## C (diamond): adjusting biaxial strain in the (001) plane to reach a set Debye temperature

At what biaxial strain in the (001) plane does C (diamond) have a Debye temperature of 2134 K, within 9 K? PBEsol runs in Quantum ESPRESSO 7.5 are used to find out. Runs are possible only at -3, -1.5, 0, +1.5 and +3 %.

The first run, at 0 %, gives 2228 K. Too high so far. With a single point the direction is unknown, so +3 % is tried next, giving 2135 K. Here the search ends, since the result is within the tolerance.